Determination of the strain along [100] under uniaxial stress that gives CuAg (P4/mmm) a specified transverse strain

The question considered here is the strain along [100] under uniaxial stress at which CuAg (P4/mmm) attains a transverse strain of 0.87 %, with a tolerance of 0.08 %. Calculations with r2SCAN, carried out in VASP, are used to answer it. Calculations are available only at -2, -1, +1 and +2 %.

Initially, a run is made at -1 %. It returns 0.43 %. The value obtained so far is too low. Since a crystal that is stretched in one direction usually shrinks across it, the next setting is -2 %, which gives 0.84 %. This satisfies the tolerance. The search therefore ends, having required two runs in total.